Tuning the lattice parameter a of Si3Sn (P-4m2) by share of Sn replaced by C

Question: at which share of Sn replaced by C does the lattice parameter a of Si3Sn (P-4m2) come to 3.80 Å, within 0.03 Å? I answer it with r2SCAN calculations in the unnamed code. My choice is limited to 0, 25, 50, 75 and 100 %.

The first run, at 75 %, gives 3.64 Å. The result is too low. With only one point I do not know which way to move, so I run 50 %: 3.78 Å. That is within the tolerance, so I stop here.